Of 9 crystals of space group P-3m1, one is sought whose density of states near the Fermi level is 0.283 states/eV per atom, within 0.020 states/eV per atom. Runs use LDA in GPAW 26.7.0 with local orbitals, one candidate after another. The structures had been relaxed beforehand with rev-vdW-DF2.

Known in advance for every candidate is its mean atomic mass, given here.

| candidate | mean atomic mass (u) |
|---|---|
| MoSnS4 | 57 |
| B2SbN | 39 |
| Au2Ge2Te5 | 131 |
| V2Ge2Te5 | 98 |
| B2PN | 17 |
| PdReTe4 | 134 |
| Ga2Ge2Te5 | 103 |
| MoSnTe4 | 121 |
| VSn2S6 | 53 |

Earlier results for crystals of space group P-3m1 show that those with a higher mean atomic mass mostly have a higher density of states near the Fermi level. This guides the choice here, though the rule is drawn from crystals of space group P-3m1 only.

First candidate: PdReTe4. It gives 0.884 states/eV per atom.

Above the target, so the search moves to a lower mean atomic mass. B2SbN, with 39 u, gives 0.296 states/eV per atom.

The crystal matches the target of 0.283 states/eV per atom, so no further crystals need checking.